## A screen of crystals that contain phosphorus for a chosen mean nearest-neighbour distance

We search 14 crystals that contain phosphorus for one with a mean nearest-neighbour distance of 2.495 Å to within 0.010 Å, running HISS calculations in the unnamed plane-wave code one candidate at a time. We already have the mean atomic mass for all candidates, as listed below.

| candidate | mean atomic mass (u) |
|---|---|
| Al2AsP (P-4m2) | 40 |
| Zn3In3As2PTe3 (Cm) | 92 |
| CaCuP (P6_3/mmc) | 45 |
| ZnGeP2 (I-42d) | 50 |
| MoP (P6_3/mmc) | 63 |
| Al3BAs2P2 (Fmm2) | 38 |
| Cd2Ge2As3P (C2) | 78 |
| Cd2Ge2AsP3 (C2) | 67 |
| B4AsP3 (Cm) | 26 |
| ZnInPTe (R3m) | 85 |
| Ag3P (ReO3 type) | 89 |
| Ga4Sb3P (P-43m) | 84 |
| Al3InP4 (Pmm2) | 40 |
| Al2Ga4Sb3P3 (P3m1) | 66 |

We let earlier results for crystals that contain phosphorus guide the choice. In those, the ones with a higher mean atomic mass mostly have a larger mean nearest-neighbour distance. The first candidate is MoP, with a mean nearest-neighbour distance of 2.423 Å. Too low. We move to Cd2Ge2As3P, whose mean atomic mass is higher at 78 u, and get 2.423 Å. Since the result is below the target, we pick a crystal with a higher mean atomic mass, namely Ag3P (89 u). It gives 2.403 Å. The rule of thumb does not hold for Ag3P, whose result moved away from the target. Other factors besides the mean atomic mass matter, so we carry on. We need to go up, so we try a higher mean atomic mass: Zn3In3As2PTe3 at 92 u, which gives 2.501 Å. That lies close enough to 2.495 Å, so this is the crystal the search was meant to find.